The question here is which pressure gives MgHgTe2 (I-42d) a volume per atom of 32.39 Å³, within 0.10 Å³. I calculated it with r2SCAN in the unnamed code. I have 0, 1, 2 and 3 GPa to choose from when setting up runs, and nothing in between.

The first run, at 0 GPa, gives 34.60 Å³. The result so far is too high. Since pressure lowers the volume per atom, I moved to 1 GPa, which gives 33.77 Å³.

The linear estimate from the last two points is about 2.7 GPa. I ran the closest available setting, 3 GPa, and got 32.36 Å³. That is close enough to 32.39 Å³, so I ended the search here.